Goal: a mean nearest-neighbour distance of 2.7540 Å for TaW2 (Fmmm), within 0.0008 Å, by adjusting the strain along [100] under uniaxial stress. Calculations: EAM, LAMMPS 22 Jul 2025. The only settings available for runs are -2, -1, 0, +1 and +2 %.

First run: 0 %, result 2.7462 Å.

The result so far is too low. Since stretching a crystal usually moves its atoms apart, I moved to +2 %, which gives 2.7543 Å. This meets the target of 2.7540 Å within the tolerance, and I stopped after two runs.